### Matching a wanted density of states near the Fermi level within films that contain cobalt

Question: which of 9 films that contain cobalt has a density of states near the Fermi level of 0.6 states/eV per atom, within 0.1 states/eV per atom? The density of states near the Fermi level is calculated one candidate at a time with PBE in VASP.

The table lists the mean nearest-neighbour distance of each candidate, taken from earlier calculations.

```
candidate         crystal structure                     film  mean nearest-neighbour distance (Å)
Co3Ni2PtIr2(100)                  –  10 Å, Pt at the surface                                2.503
Fe3Co2(001)                       –   7 Å, Co at the surface                                2.409
La2GaCo2Si(100)                   –   8 Å, Ga at the surface                                2.479
CoNiPd(11-20)                  P3m1                    6.6 Å                                2.429
ScHfCo2(110)                Heusler                    4.4 Å                                2.498
CoCuAg(010)                  P2_1/m                    6.7 Å                                2.456
CoNiSi4(101)                 P4/mmm                   12.4 Å                                2.305
V3GaCo3Si2(110)                   –  12 Å, Ga at the surface                                2.315
CoNiSi2(010)                 Pmc2_1                   11.7 Å                                2.257
```

For films that contain cobalt, earlier results link mean nearest-neighbour distance and density of states near the Fermi level: where the mean nearest-neighbour distance is larger, the density of states near the Fermi level is mostly higher as well. This sets the order of the search.

First candidate: Co3Ni2PtIr2(100), density of states near the Fermi level 1.4 states/eV per atom. To bring the value down, CoNiSi4(101) is chosen for its smaller mean nearest-neighbour distance (2.305 Å). Result: 0.3 states/eV per atom. The result is too low. Moving to a larger mean nearest-neighbour distance, Fe3Co2(001) at 2.409 Å gives 1.0 states/eV per atom. Above target. Next is V3GaCo3Si2(110), with a smaller mean nearest-neighbour distance of 2.315 Å: 0.6 states/eV per atom. This crystal matches the target within the tolerance, which ends the search after four runs.